For SiGe5 (P-3m1), the biaxial strain in the (0001) plane is sought at which its mean nearest-neighbour distance comes to 2.3862 Å, within 0.0020 Å, by means of PET-OMAD-S calculations performed with UPET. Calculations are available only at -3, -2, -1 and 0 %, so the answer can be given only in terms of these settings.

At 0 %, the initial run produces 2.4255 Å. It is established that stretching a crystal usually moves its atoms apart. As the value found up to this point is too high, the search continued at -2 %, where the calculation gave 2.4002 Å. A linear estimate from the two latest runs gives about -3.1 % for the target, and the nearest available setting, -3 %, produces 2.3870 Å. With this value inside the tolerance, the search is complete, having taken three runs in total.